I want to find which of 9 crystals of space group Pm-3m has an elastic constant C12 of 61.82 GPa, within 4.00 GPa. I calculate the elastic constant C12 one candidate at a time with PBEsol in VASP 6.6.1. I list the mean nearest-neighbour distance of each candidate here, as known from earlier calculations.

| candidate | mean nearest-neighbour distance (Å) |
|---|---|
| Sc3GaO | 2.332 |
| Ca3PCl3 | 2.813 |
| Sr3PCl3 | 2.979 |
| ZrTi3N4 | 2.158 |
| Mg3PCl3 | 2.594 |
| CaSn3Se4 | 2.971 |
| TaO | 2.097 |
| Sr3SiO | 2.704 |
| ScCo3C | 2.036 |

The choice is guided by earlier results for crystals of space group Pm-3m, where a larger mean nearest-neighbour distance has mostly come with a lower elastic constant C12. The first candidate is Sr3PCl3, and its elastic constant C12 comes out as 10.31 GPa. That is too low, so I take a crystal with a smaller mean nearest-neighbour distance: Mg3PCl3, with 2.594 Å. It gives 28.56 GPa. Too low, so I move to a smaller mean nearest-neighbour distance and pick Sc3GaO (2.332 Å). The result is 59.14 GPa. The result is close enough to 61.82 GPa, which makes this the crystal I was after.